Calculations with mBJ in VASP were performed for one candidate at a time, in order to identify among 13 crystals of space group C2/m one whose minimum direct gap is 4.7 eV, within 0.2 eV. Relaxation of the crystal structures had been carried out with PBEsol before these calculations. The mean atomic mass of each candidate is already known and is listed below.

```
candidate      mean atomic mass (u)
Pb4TeSe3                        149
Li2AlGaO4                        22
La2YAu3O6                        88
La2YAg3O6                        66
AlInCu2O4                        42
ScInCu2O4                        44
Pb5Se3S2                        134
Ga2O3                            37
LuY5Ta2O14                       55
Y6ScAlN8                         45
Y6ScInN8                         50
Mg3ZnO4                          25
HfSi2Ge4SnO16                    37
```

For crystals of space group C2/m, earlier results indicate that the minimum direct gap is mostly smaller where the mean atomic mass is higher. This was taken into account when the candidates were chosen.

The calculation for Li2AlGaO4, taken first, gave 7.0 eV.

A crystal with a higher mean atomic mass was needed after this high value, and La2YAg3O6, at 66 u, was calculated, giving 3.8 eV.

The two most recent results, joined by a straight line, point to a mean atomic mass of roughly 54 u. LuY5Ta2O14, with 55 u, is the nearest remaining candidate, and its calculation gave 4.6 eV.

The result matches the target of 4.7 eV, and the search among the crystals was ended.